## Crystals that contain zirconium screened for a given band gap

This search looked among 12 crystals that contain zirconium for one with a band gap of 0.818 eV, within 0.200 eV, calculating one candidate after another with TASK in GPAW. The structures used here came from an earlier relaxation with HSE06. The candidates, with their mean atomic mass as already known:

```json
[
  {"candidate": "CaZrO3 (I4/mcm)", "mean atomic mass (u)": 36},
  {"candidate": "ZrMnIrGe (F-43m)", "mean atomic mass (u)": 103},
  {"candidate": "ZrSiSe4 (I4_1/amd)", "mean atomic mass (u)": 73},
  {"candidate": "Zr2HfSiC4 (P3m1)", "mean atomic mass (u)": 55},
  {"candidate": "ZrSnPb2O6 (Pmm2)", "mean atomic mass (u)": 72},
  {"candidate": "ZrO2 (P4_2/nmc)", "mean atomic mass (u)": 41},
  {"candidate": "ZrZnO3 (I4/mcm)", "mean atomic mass (u)": 41},
  {"candidate": "ZrSnO4 (P-4m2)", "mean atomic mass (u)": 46},
  {"candidate": "Zr3Mn3Ir3SiGe2 (Imm2)", "mean atomic mass (u)": 99},
  {"candidate": "BaZrN2 (P4/nmm)", "mean atomic mass (u)": 64},
  {"candidate": "ZrSiO4 (I4_1/amd)", "mean atomic mass (u)": 31},
  {"candidate": "Zr2HfTiO8 (Cmm2)", "mean atomic mass (u)": 45}
]
```

Earlier results for crystals that contain zirconium showed that those with a higher mean atomic mass mostly had a smaller band gap. This guided the choice of candidates.

1. First, ZrO2 was calculated: 5.218 eV.
2. The result was too high. Next came Zr3Mn3Ir3SiGe2, with a higher mean atomic mass of 99 u, which gave 0.882 eV.

This one fell within the tolerance and was taken as the result of the search for 0.818 eV.